The task is to find, among 13 crystals that contain selenium, one with a minimum direct gap of 4.39 eV, to within 0.10 eV. Each candidate is calculated separately with PBE0@PBE in GPAW 26.7.0. All structures were first relaxed with PBEsol. Only then were the listed properties calculated, with a different method. Before the search begins, the mean atomic mass is already available for every candidate, as shown below.

| candidate | mean atomic mass (u) |
|---|---|
| La8Te3Se3N4 (Pm) | 99 |
| Pb4TeSe2S (C2/m) | 143 |
| KLiSe (P4/nmm) | 42 |
| MgAl2Se2S2 (C2) | 43 |
| Zn3TeSe2 (P3m1) | 80 |
| GaAsP2Se6 (P2_1) | 68 |
| Ga2Se3 (Cc) | 75 |
| Zn2CdSe3 (P6_3mc) | 80 |
| Zn4TeSe2S (Pmm2) | 72 |
| Ir2Se3 (Pbcn) | 124 |
| Cd2TeSe (P-4m2) | 108 |
| CsKMgSe2 (P-4m2) | 71 |
| Cd2SeS (P-4m2) | 84 |

To choose among the candidates, we use what earlier results for crystals that contain selenium show: a higher mean atomic mass mostly comes with a smaller minimum direct gap.

The first calculation, for Ga2Se3, gives a minimum direct gap of 2.67 eV. Because this is too low, we try KLiSe, which has a lower mean atomic mass (42 u), and obtain 4.34 eV. With this result the search is complete, and this is the crystal that was looked for.